Here is our question. Which of 8 crystals that contain sulfur has a volume per atom of 22.6 Å³, within 0.3 Å³? We calculate the volume per atom for one candidate at a time, using r2SCAN in VASP. The table below lists the mean atomic mass of every candidate. These values are already known.

| candidate | mean atomic mass (u) |
|---|---|
| Zn5Se2S3 (Cm) | 58.10 |
| Ag4TeSeS4 (Cm) | 76.63 |
| BaSnSO2 (P4/mmm) | 64.02 |
| WMoS3O (Imma) | 65.33 |
| ZnCd5Se3S3 (P3m1) | 80.04 |
| Pb7Te3Se3S (Cm) | 150.16 |
| Cd4SeS3 (Pm) | 78.10 |
| Cd4Se3S (P4/mmm) | 89.83 |

Earlier work on crystals that contain sulfur gives us a hint. If the mean atomic mass is higher, the volume per atom is mostly larger as well. We follow this hint when choosing.

We start with BaSnSO2. The calculation gives 18.0 Å³. The result is below what we want. We turn to Cd4Se3S, which has a higher mean atomic mass of 89.83 u. Its calculation gives 22.4 Å³. This crystal is the one we wanted. The search ends after two runs.